### Which of the crystals of three elements has the band gap we want

To find, among 15 crystals of three elements, the one with a band gap of 2.364 eV, within 0.090 eV, I calculated the candidates one by one using DD-RSH-CAM in VASP 6.6.1. I should add that the structures used here had already been relaxed with HSE06. The table below lists the mean atomic mass of each candidate, which was already known.

```
candidate,mean atomic mass (u)
MgCdTe2 (P-4m2),98
Li6NCl3 (P-3m1),16
MgGeO3 (Cmcm),29
CaMg2S3 (P-3m1),31
SrSnO3 (R-3c),51
CuBSe2 (I-42d),58
MgCdSe2 (P-4m2),74
MgCdS2 (P-4m2),50
Ag2WO4 (spinel),66
CaHfN2 (P4/nmm),62
Zn2TeSe (P-4m2),84
SnPb3O4 (I4mm),101
Ag2MoO4 (spinel),54
SrCu2O2 (I4_1/amd),49
BaSnO3 (cubic perovskite),61
```

Among crystals of three elements, a higher mean atomic mass has mostly gone with a smaller band gap in earlier results, which helped decide which candidate to try. The first candidate was MgCdS2, with a band gap of 3.906 eV. Being too high, the result pointed to a crystal with a higher mean atomic mass. That was Zn2TeSe, at 84 u, with a result of 2.377 eV. That makes this crystal the one being looked for, and the search stops here.